Consider ScInN2 (P-3m1). Calculations with PBE in VASP are used to find the strain along [0001] under uniaxial stress at which its transverse strain equals −0.24 %, to within 0.05 %. In this exercise the calculations can be carried out only at the settings -2.4, -1.2, +1.2 and +2.4 %, so the answer must be chosen from among these values.

Starting at −1.2 %, we find 0.24 %. So far the value is too high. Since a crystal that is stretched in one direction usually shrinks across it, the next setting should lie on the side that corrects this, and we therefore try +2.4 %, which gives −0.42 %. Drawing a straight line through the last two results, we expect the target near +1.4 %. We therefore run at +1.2 %, the closest setting available, and obtain −0.22 %. This falls within the tolerance, and with it the search ends after three runs in all.